For ZrTiO4 (R-3m), the pressure is adjusted until the lattice parameter a comes to 3.546 Å, within 0.002 Å. The lattice parameter a is calculated with rigid-ion Morse in LAMMPS. Runs are available only at 0, 3, 6 and 9 GPa.

At 0 GPa, the first run gives 3.572 Å. The last result was too high. The next setting was chosen on the side indicated by a known effect. That effect is that pressure usually shortens the lattice parameters. With 6 GPa, the value is 3.545 Å. This is within the tolerance of the target, so the search stops. The runs, interpolated, reach exactly 3.546 Å at about 5.78 GPa.